The search covers 12 crystals that contain indium. Its aim is a c-axis lattice thermal conductivity at 300 K of 10.81 W/(m K), within 0.20 W/(m K). Each step is one calculation with PBEsol in the unnamed plane-wave code. Earlier calculations give the transverse speed of sound of each candidate. The table lists these values.

```
candidate            transverse speed of sound (km/s)
AlIn4As2P3 (R3m)                                 2.57
Al2In4As5P (P3m1)                                2.48
Ga2In4As3P3 (P3m1)                               2.51
GaIn2Sb3 (I-4m2)                                 2.01
Ga2InSbAs2 (P3m1)                                2.33
AlGa2In2P5 (I-4m2)                               3.16
InCuSe2 (I-42d)                                  1.98
AlGa2In2Sb5 (I-4m2)                              2.17
AlGa2In2As5 (I-4m2)                              2.58
Zn2GaIn3O8 (R-3m)                                3.12
Ga5In3Sb8 (I-4m2)                                2.07
AlGaIn2Sb4 (P-4m2)                               2.10
```

Earlier results for crystals that contain indium show a trend. Those with a higher transverse speed of sound mostly have a higher c-axis lattice thermal conductivity at 300 K. This guides the choice of candidate.

The search starts with AlGa2In2Sb5. The result is 7.77 W/(m K).

The value is too low. The search moves to a higher transverse speed of sound. For Al2In4As5P, with 2.48 km/s, the result is 9.51 W/(m K).

The last two results, joined by a straight line, suggest a transverse speed of sound of about 2.71 km/s. Among those left, AlGa2In2As5 (2.58 km/s) is closest, and it gives 10.64 W/(m K).

This crystal is the one that was looked for.